The mean nearest-neighbour distance of Ge4SeS7 (P3m1) is to be brought to 2.460 Å, within 0.002 Å, by adjusting the biaxial strain in the (0001) plane. Each setting is calculated with PBE+D3 using CP2K. Calculations are available only at the following settings: 0, +1, +2 and +3 %.

The first setting tried is 0 %, and the value there is 2.449 Å. As the result to date is too low, and because stretching a crystal usually moves its atoms apart, the search moves to +1 %. This gives 2.459 Å. This is within the tolerance, and the search ends after two runs.